# A search over the thickness of a film with (10-10) faces for a target surface energy in Pt (hcp)

Here I looked for the thickness of a film with (10-10) faces that gives Pt (hcp) a surface energy of 1.06 J/m², allowing a deviation of 0.01 J/m². All runs used PBE in GPAW 26.7.0. One thing to be aware of is that the setting cannot be varied freely. Runs are possible at 4.8, 7.2, 9.6 and 12 Å and at no other values.

At 7.2 Å, the starting point, the result is 1.26 J/m². That lies above the target, and from one run there is no way to know the right direction. So I checked 12 Å, and it gives 1.06 J/m². Since this is within the tolerance, the search is finished, with two runs in total.